For MgSiAs2O8 (Amm2), we look for the strain along [010] under uniaxial stress that brings the minimum direct gap to 2.27 eV, allowing a deviation of 0.01 eV, and we do so by running PBEsol calculations in GPAW 26.7.0. The geometries entering these calculations come from a prior relaxation with r2SCAN. Here the choice is limited: a run can be performed at -2, -1, 0, +1 and +2 %, and at no other setting.

Our first run is made at 0 % and returns 2.20 eV. Since the result is too low and one point does not reveal the direction, we try -2 % next and obtain 2.33 eV.

The straight line through the two most recent runs crosses the target at about -1.1 %. Taking the closest available setting, -1 %, we find 2.27 eV. That falls within the tolerance, so no further runs are needed, and the search is complete after three runs.

The following table brings together the runs from the preceding discussion, arranged in the order in which they were done.

```
strain (%)  minimum direct gap (eV)
0                              2.20
-2                             2.33
-1                             2.27
```